The target was a lattice parameter a of 9.622 Å, within 0.020 Å, for Sr2CrFeSe6 (Fm-3m), to be reached by choosing the pressure. The calculations were done with PBEsol in VASP. Only 0, 2, 4 and 8 GPa were available as settings for the runs.

The search began at 0 GPa, which gave 9.709 Å. The value so far was too high. Since pressure usually shortens the lattice parameters, the next run used 4 GPa, which gave 9.524 Å. A straight line through the last two runs reached the target at about 1.9 GPa. The nearest available setting was 2 GPa, which gave 9.611 Å. Since this lay within the tolerance, the search was complete.